Picking one of the crystals that contain cobalt by its longitudinal speed of sound

Which of 11 crystals that contain cobalt has a longitudinal speed of sound of 5.978 km/s, within 0.070 km/s? We calculate the longitudinal speed of sound with MACE-MPA-0 in MACE 0.3.16, one candidate at a time.

We already know the volume per atom of each candidate from earlier calculations:

<table>
<tr><th>candidate</th><th>structure</th><th>volume per atom (Å³)</th></tr>
<tr><td>MnCo6Pt</td><td>Fm-3m</td><td>11.85</td></tr>
<tr><td>Al3CoNiCu</td><td>P3m1</td><td>12.15</td></tr>
<tr><td>CoNiPt2</td><td>Pmmm</td><td>13.51</td></tr>
<tr><td>CdCoO2</td><td>R3m</td><td>14.42</td></tr>
<tr><td>MnCo3Si3Pb</td><td>R3</td><td>13.04</td></tr>
<tr><td>TiAlCoCu</td><td>Pmmm</td><td>13.00</td></tr>
<tr><td>CoIrSi4</td><td>R-3m</td><td>14.27</td></tr>
<tr><td>Co2NiPdSi3Ge</td><td>Pm</td><td>12.87</td></tr>
<tr><td>HfCo</td><td>CsCl type</td><td>15.60</td></tr>
<tr><td>Al5CoNi</td><td>Cm</td><td>13.82</td></tr>
<tr><td>Al2CoRu</td><td>P4mm</td><td>12.66</td></tr>
</table>

Earlier results for crystals that contain cobalt link the two properties the opposite way: a larger volume per atom mostly comes with a lower longitudinal speed of sound. This holds for crystals that contain cobalt, and we use it to guide the choice.

We begin with CdCoO2 and get 4.966 km/s.

This is too low, so we go to a crystal with a smaller volume per atom. That is TiAlCoCu, with 13.00 Å³. Its result is 5.967 km/s.

So the search ends here, after two runs. This is the crystal we wanted.